The target is a density of 10.867 g/cm³ for TiOsP (P-62m), with a tolerance of 0.020 g/cm³. The setting varied is biaxial strain in the (10-10) plane, and each point is calculated with r2SCAN in VASP. No settings other than -3, -2, -1 and 0 % can be run.

We start at 0 % and obtain 10.733 g/cm³.
The value so far is too low. Since stretching a crystal usually lowers its density, the next run uses -1 %, which gives 10.865 g/cm³.
With the result this close to 10.867 g/cm³, within the tolerance, no further runs are needed. The search took two runs.